The aim was to find which of 13 films that contain oxygen had a band gap of 4.020 eV, within 0.200 eV. The band gap was calculated for one candidate at a time with r2SCAN in VASP 6.6.1.

Earlier calculations had already given the mean nearest-neighbour distance of every candidate. These values are listed below.

```
candidate        crystal structure    film  mean nearest-neighbour distance (Å)
Ta2ZnO6(001)              P4_2/mnm  13.7 Å                                1.920
Ta2O5(001)                    C2/c   8.1 Å                                1.845
CuRhO2(11-20)                 R-3m   9.2 Å                                1.873
PbSbAsO6(11-20)               P312  10.4 Å                                1.901
ScAsO4(110)               I4_1/amd   7.1 Å                                1.771
ScAlO3(11-20)                  R3c   5.1 Å                                1.883
CdO(110)                 rock salt   9.9 Å                                2.292
SnO2(001)                 P4_2/mnm   8.0 Å                                2.004
TiSbO3(11-20)                  R3m   5.6 Å                                1.909
HfSiO4(100)                P-42_1m   9.0 Å                                1.728
TiRuO4(001)                 P2_1/c   7.3 Å                                1.880
KBrO3(11-20)                   R3m  11.9 Å                                1.890
Ag3O4(010)                  P2_1/c   9.2 Å                                2.012
```

Among films that contain oxygen, earlier results had shown that the band gap was mostly smaller where the mean nearest-neighbour distance was larger. The candidates were picked with this in mind.

The calculation for Ag3O4(010), taken first, gave 0.000 eV. The value was below the target. A smaller mean nearest-neighbour distance was needed, and HfSiO4(100), at 1.728 Å, gave 5.192 eV. Drawing a straight line through the last two results gave a mean nearest-neighbour distance of about 1.792 Å. ScAsO4(110), at 1.771 Å, was closest among those left and gave 3.981 eV. This was the crystal that was sought, and the search stopped after three runs.